A target formation energy among crystals that contain strontium

I searched 14 crystals that contain strontium for a formation energy of -1.71 eV/atom, allowing 0.08 eV/atom either way, calculating one candidate at a time with PBEsol in VASP 6.6.1.

For reference, this table shows the volume per atom of each candidate from earlier calculations.

| candidate | structure | volume per atom (Å³) |
|---|---|---|
| Sr2SeSO6 | Pm | 14.51 |
| Sr3HfNb2O9 | P-3m1 | 13.22 |
| SrNb2C2 | P2/m | 17.03 |
| Sr2MoPbO6 | Fm-3m | 15.55 |
| SrRhSnO4 | I4mm | 13.11 |
| Sr2ScRuO6 | C2/m | 12.52 |
| SrMnInO4 | I4mm | 12.22 |
| Sr3NiO4 | Pm-3m | 15.25 |
| BaSrZnAs2 | P3m1 | 28.46 |
| Sr3HfSn2S9 | Cmmm | 24.38 |
| Sr2RhO4 | I4/mmm | 13.44 |
| Sr2S3 | I4_1md | 24.14 |
| SrLa2FeO6 | R-3 | 13.63 |
| Sr6SnPbO2 | Fm-3m | 26.72 |

I chose candidates using a trend from earlier results for crystals that contain strontium. Within this group, a larger volume per atom is mostly accompanied by a higher formation energy. First I calculated Sr6SnPbO2 and got -1.56 eV/atom. Since the result was too high, the next candidate needed a smaller volume per atom. I chose Sr2S3, with 24.14 Å³, and got -1.66 eV/atom. That matches the target of -1.71 eV/atom within the tolerance, which makes this crystal the one sought. The search took two runs.